## Finding the share of P replaced by Se that gives a target lattice parameter a for GaP (zinc blende)

Calculations with PET-OMAD-S in UPET were used to find the share of P replaced by Se at which the lattice parameter a of GaP (zinc blende) is 5.476 Å, within 0.005 Å. Only 0, 6.25, 12.5 and 25 % can be run, and nothing in between.

I began at 6.25 % and got 5.456 Å. Below the target, and one run cannot tell which way to move. At 0 %: 5.438 Å. The last two runs, joined by a straight line, reach the target at roughly 13.2 %. At 12.5 %, the nearest possible setting, the result is 5.478 Å. This meets the target within the tolerance. Total: three runs.